Which of 9 crystals of space group I4_1/amd has a band gap of 2.084 eV, within 0.200 eV? The band gap was calculated for one candidate at a time with PBEsol in FLEUR. Before these calculations, all structures were relaxed with PBE.

The following table gives the previously known mean atomic mass for every candidate.

```
candidate  mean atomic mass (u)
ZrO2                       41.1
CaZnF4                     30.2
V2H                        34.3
FeCu                       59.7
MoB                        53.4
InAlN2                     42.5
NaGdO2                     53.1
SrSi2                      47.9
GeO2                       34.9
```

Earlier results for crystals of space group I4_1/amd show that those with a higher mean atomic mass mostly have a smaller band gap. This tendency guides the choice of the next candidate.

Starting with SrSi2, the result is 0.000 eV.

The next candidate is GeO2, selected for its lower mean atomic mass of 34.9 u, since the previous value was too low. Its result is 1.978 eV.

This crystal meets the target within the tolerance and is the one sought.